**Choice of biaxial strain in the (0001) plane for a target band gap in Si3Ge3N8 (P31c)**

We look for the biaxial strain in the (0001) plane at which Si3Ge3N8 (P31c) has a band gap of 5.76 eV, within 0.05 eV. The runs use PBE0@PBE in GPAW. The structures used here are those relaxed with r2SCAN. The calculations are restricted to the settings 0, +1, +2 and +3 %.

First run: 0 %, result 5.86 eV.

The first run, made at the end of the available range, gave too high a value. This leaves the settings on one side only. Of these, +1 % is next, and it yields 5.62 eV. The search ends without a match. The neighbouring settings 0 % and +1 % give results on either side of 5.76 eV, and both lie outside the tolerance. The nearer of the two is 0 % (5.86 eV). Linear interpolation places the target at about +0.4 %.